This search looks for the biaxial strain in the (001) plane that brings the minimum direct gap of SnO2 (rutile) to 2.97 eV. A deviation of up to 0.02 eV is accepted. All runs use HSE06+D3(BJ) in VASP 6.6.1. All calculations start from structures that PBEsol had already relaxed. The set of possible settings was limited to -3, -2, -1 and 0 %.

We begin at 0 %. The result is 2.76 eV.

Since the first setting lies at one end of the range, a result that is too low leaves only one side open. The search moves to −2 %. This run gives 2.97 eV. This value meets the target of 2.97 eV within the tolerance. The search is complete.